Among 11 crystals of space group Immm, a crystal with a minimum direct gap of 3.597 eV, within 0.070 eV, was sought. Candidates were calculated one after another using HSE06 in VASP 6.6.1. All structures used here had been relaxed beforehand with r2SCAN.

The candidates and their known mean atomic mass were as follows.

| candidate | mean atomic mass (u) |
|---|---|
| TiSi3O8 | 21.68 |
| Ti3SnO8 | 32.53 |
| ZrTi2O6 | 31.44 |
| ZrTiSi2O8 | 26.94 |
| Ge3PbO8 | 46.09 |
| Mg5Se4S | 46.95 |
| Mg3Hg2O5 | 55.41 |
| GaSnBr5 | 83.99 |
| Mg3Zn2O5 | 28.37 |
| Hf2GeO6 | 58.40 |
| Hf2SnO6 | 63.52 |

Earlier results for crystals of space group Immm showed that those with a higher mean atomic mass mostly had a smaller minimum direct gap. This guided the choice of candidates.

The first candidate was GaSnBr5, with a minimum direct gap of 1.988 eV. The result was below the target, so the next candidate had a lower mean atomic mass. This was Mg3Hg2O5 (55.41 u), which gave 1.113 eV. Contrary to the rule of thumb, Mg3Hg2O5 moved the result away from the target. This showed that mean atomic mass alone did not decide the outcome, and the search went on. Being too low, the value called for a crystal with a lower mean atomic mass. ZrTiSi2O8, at 26.94 u, was chosen and gave 2.911 eV. Being too low, the value called for a crystal with a lower mean atomic mass. TiSi3O8, at 21.68 u, was chosen and gave 3.618 eV. This crystal was within the tolerance of the target, and the search ended after four runs.